**Matching a wanted electronic permittivity within crystals that contain sulfur**

Which of 14 crystals that contain sulfur has an electronic permittivity of 5.42, within 0.10? I worked through them one at a time with r2SCAN+D3(BJ)-ATM calculations in the unnamed plane-wave code. Earlier calculations give the band gap of each candidate, listed in the table below.

| candidate | band gap (eV) |
|---|---|
| ZnS (zinc blende) | 2.754 |
| Ga2S3 (Cc) | 2.372 |
| TaCu3S4 (P-43m) | 2.087 |
| K2S3 (Cmc2_1) | 1.594 |
| MgS (rock salt) | 3.497 |
| VCu3S4 (P-43m) | 1.203 |
| Ge3SnS8 (I-42m) | 1.373 |
| Y2CdS4 (spinel) | 1.567 |
| AlGaCu2S4 (I-42m) | 1.363 |
| HfS2 (P2_1/c) | 1.203 |
| NbCu3Se2S2 (Cmm2) | 1.615 |
| GeS2 (P4_2/nmc) | 1.541 |
| MgS (P6_3mc) | 4.210 |
| ZnS (wurtzite) | 2.830 |

Among crystals that contain sulfur, a larger band gap has mostly gone with a lower electronic permittivity in earlier results. I relied on that when picking candidates.

For VCu3S4, my first candidate, the electronic permittivity is 6.98. With the value too high, the next candidate is Ga2S3, with a larger band gap (2.372 eV). It yields 5.54. Linearly, the last two results point to a band gap of about 2.469 eV. The nearest remaining crystal is ZnS (zinc blende) with 2.754 eV. It comes out at 5.43. This crystal is the one I was searching for.